Which of the crystals that contain tin has the wanted mean nearest-neighbour distance

The question is which of 15 crystals that contain tin has a mean nearest-neighbour distance of 2.15 Å, within 0.03 Å. I calculate the mean nearest-neighbour distance with PBEsol in VASP, one candidate at a time.

The mean atomic mass is known for all candidates, as listed below.

| candidate | structure | mean atomic mass (u) |
|---|---|---|
| SiSnPbC | Pm | 91.50 |
| Ti3SnTe8 | P-4 | 106.93 |
| Ni2CuSn | Heusler | 74.91 |
| Ni4Ag2Au3Sn3 | P-3m1 | 116.46 |
| MgSn2O5 | Cmcm | 42.71 |
| AuSn3 | P4/mmm | 138.28 |
| BaSrTiSnO6 | Pmmm | 48.75 |
| Ge4SnPb | P3m1 | 102.74 |
| Cu4SiSn3P8 | C2 | 55.39 |
| GaIr2Sn | P-6m2 | 143.22 |
| SrSnO3 | R-3 | 50.87 |
| TiSn2O6 | C222 | 42.36 |
| ZrSi3SnC3 | P3m1 | 41.28 |
| SiGe2Sn | I-42d | 73.01 |
| CuSn2Pb2 | Ccc2 | 143.07 |

Earlier results for crystals that contain tin show that those with a higher mean atomic mass mostly have a larger mean nearest-neighbour distance, and I use that to guide the choice.

First comes Ti3SnTe8. Its mean nearest-neighbour distance is 2.71 Å. Since the result lies above the target, I pick ZrSi3SnC3, whose mean atomic mass is lower at 41.28 u. It gives 2.02 Å. Going by a straight line through the last two results, the target lies near a mean atomic mass of 53.65 u. The closest remaining candidate is Cu4SiSn3P8, at 55.39 u, which gives 2.30 Å. A linear estimate places the target at a mean atomic mass near 47.83 u. Among the remaining crystals, BaSrTiSnO6 with 48.75 u is closest. It gives 2.15 Å. This lies within the tolerance, so the search ends with this crystal after four runs.